Which of 13 crystals that contain tungsten has a density of 8.4 g/cm³, within 0.4 g/cm³? This is answered by calculating the density of one candidate at a time, with PBEsol in VASP.

Each candidate's mean atomic mass was available from the start and is listed below.

```
candidate	mean atomic mass (u)
TiW2 (CdI2 type)	139
W2SeS6O3 (Cmmm)	57
NbWCN (P3m1)	76
Cr7WN8 (P3m1)	41
InWN2 (P6_3/mmc)	82
Ta2VWC2 (P3m1)	103
NbWO5 (Pmc2_1)	51
WGeO4 (I4_1md)	53
HfTi2WO8 (Cmm2)	49
WMoO6 (Cmm2)	47
WSiGe (P4/nmm)	95
CoPtW6 (P4/mmm)	170
CdWN2 (P6_3/mmc)	81
```

The choice of candidates is guided by earlier results for crystals that contain tungsten. In these, a higher mean atomic mass has mostly come with a higher density.

1. The first candidate is NbWCN, and its density comes out as 11.9 g/cm³.
2. To bring the result down, the search picks a crystal with a lower mean atomic mass: Cr7WN8 (41 u). It gives 8.4 g/cm³.

This crystal fits the search, and no further candidates are needed.